Goal: a minimum direct gap of 0.656 eV for PbTe (rock salt), within 0.004 eV, by varying the biaxial strain in the (001) plane. All runs use WC in FLEUR. The structures were relaxed beforehand with PBEsol. Runs are possible only at -1, -0.5, 0, +0.5 and +1 %.

A first run at 0 % yields 0.639 eV.
The value is too low. With only one run the direction is unknown, so the next run probes -0.5 % and gives 0.617 eV.
The linear estimate from the last two runs is about +0.39 %. The next run uses the nearest available setting, +0.5 %, and gives 0.658 eV.
The result lies within the tolerance of the target, and the search stops after three runs.